For NiGe (Pnma), we search for the biaxial strain in the (001) plane that brings the mean nearest-neighbour distance to 2.308 Å, within 0.001 Å. Each run uses PBEsol in VASP 6.6.1. The available runs use -3, -2, -1 and 0 %, and nothing lies in between.

At 0 %, the first calculation yields 2.324 Å. So far the value is too high. We know that stretching a crystal usually moves its atoms apart. This points to −2 % as the next setting, and it yields 2.313 Å. From a straight line through the last two points, the target lies at about −2.9 %. The nearest setting, −3 %, gives 2.308 Å. With this value inside the tolerance, no further run is needed.

We now gather the runs described so far into one table, keeping the order in which they are carried out.

| strain (%) | mean nearest-neighbour distance (Å) |
|---|---|
| 0 | 2.324 |
| −2 | 2.313 |
| −3 | 2.308 |